Screening crystals of three elements for a target bulk modulus

This search covers 9 crystals of three elements. The target is a bulk modulus of 64.97 GPa, with a tolerance of 0.70 GPa, and I calculate the candidates singly with Stillinger-Weber in LAMMPS.

Here are the known values of the volume per atom for the candidates, taken from earlier calculations.

```
candidate         volume per atom (Å³)
Cd3SeS2 (P3m1)                  25.757
Cd2SeS (Cm)                     26.230
HgZnTe2 (P3m1)                  30.882
Zn3HgTe4 (P3m1)                 29.620
CdHgS2 (Cm)                     24.983
Hg4Se3S (Pm)                    27.345
Hg4Te3Se (I-42m)                32.234
Zn6TeSe5 (R3)                   23.813
Cd4Te3S (Pmm2)                  31.455
```

I used a trend from earlier results for crystals of three elements. Those with a larger volume per atom mostly have a lower bulk modulus.

First I calculated Zn3HgTe4, and the bulk modulus is 49.49 GPa. The value is below the target. I therefore chose Zn6TeSe5, with its smaller volume per atom of 23.813 Å³, and got 70.10 GPa. Drawing a straight line through the two latest results suggests a volume per atom of roughly 25.258 Å³. The closest remaining crystal is CdHgS2, at 24.983 Å³, which yields 64.71 GPa. That result, 64.71 GPa for CdHgS2, is close enough to 64.97 GPa, and the search ends here after three runs.